The question was which of 13 crystals that contain oxygen reaches a band gap of 2.151 eV within 0.080 eV, and we answered it by calculating one candidate at a time with optB88-vdW in VASP 6.6.1. All structures were relaxed with PBE+D3(BJ) before these calculations.

The candidates and their known mean atomic mass are as follows.

```
candidate         mean atomic mass (u)
CdO (rock salt)                     64
CdGeBr2O2 (Pmm2)                    63
ZnO (rock salt)                     41
SiCO4 (Cmmm)                        17
W2Se3O3 (Cmm2)                      82
SI2O6 (C2/c)                        42
S3O4 (Pmmm)                         23
SnO (Pmn2_1)                        67
CdGeI2O2 (Pmm2)                     78
P4S3O3 (C2)                         27
MgSnO2 (P4mm)                       44
CuSnO2 (P4mm)                       54
Sb4S3O3 (C2)                        63
```

Earlier results for crystals that contain oxygen show that those with a higher mean atomic mass mostly have a smaller band gap, which guides the choice among these candidates.

A first calculation for CdGeI2O2 yields a band gap of 0.000 eV. Too low, so a lower mean atomic mass was needed next. P4S3O3, with a mean atomic mass of 27 u, yields 2.096 eV. The result falls within the tolerance, so this is the crystal the search was looking for.